## The volume per atom of LiGaMo2O8 (P-1) as a function of biaxial strain in the (010) plane

Using PBEsol in the unnamed code, we search for the biaxial strain in the (010) plane that gives LiGaMo2O8 (P-1) a volume per atom of 12.38 Å³, within 0.03 Å³. The settings available for the runs were -3.6, -2.4, -1.2 and 0 %, and no others.

The first run, at 0 %, gives 12.93 Å³.

The value so far is too high. Since stretching a crystal usually gives it more volume, the next setting should lie on the side that corrects this, so we try -1.2 %, which gives 12.74 Å³.

The straight line through the last two points meets the target at roughly -3.5 %. At -3.6 %, the closest available setting, the result is 12.37 Å³.

With this result inside the tolerance, we can stop the search.